Which of the crystals that contain silver has the wanted maximum zone-centre phonon frequency without LO shift

The task is to find, among 9 crystals that contain silver, a crystal with a maximum zone-centre phonon frequency without LO shift of 132 cm⁻¹, give or take 6 cm⁻¹. We compute the candidates one by one with PET-MAD-S 1.6 in UPET.

The table lists the mean nearest-neighbour distance of each candidate from earlier calculations.

```
candidate	mean nearest-neighbour distance (Å)
ZnInAg6 (P4/mmm)	2.87
La2InAgSb4 (P-4m2)	3.12
LuAgS2 (R-3m)	2.72
ZnAgPt2 (Pmmm)	2.71
CsRbInAgI6 (F-43m)	3.19
CuAgPdSb (F-43m)	2.80
Cu2AgPt (Pmm2)	2.59
Ag4AsF (R-3m)	2.47
NaAgBr2 (P3m1)	2.92
```

In crystals that contain silver, a lower maximum zone-centre phonon frequency without LO shift mostly goes with a larger mean nearest-neighbour distance, according to earlier results. This guides the search.

The first candidate is ZnAgPt2. Its maximum zone-centre phonon frequency without LO shift comes out as 189 cm⁻¹.

Above target. NaAgBr2 has a larger mean nearest-neighbour distance, 2.92 Å, and gives 206 cm⁻¹.

NaAgBr2 does not follow the rule of thumb and lands further off. The mean nearest-neighbour distance is not the whole story. We go on. Since the result is too high, the next candidate has a larger mean nearest-neighbour distance: CsRbInAgI6, at 3.19 Å, giving 130 cm⁻¹.

The result meets the target of 132 cm⁻¹, so this is our crystal.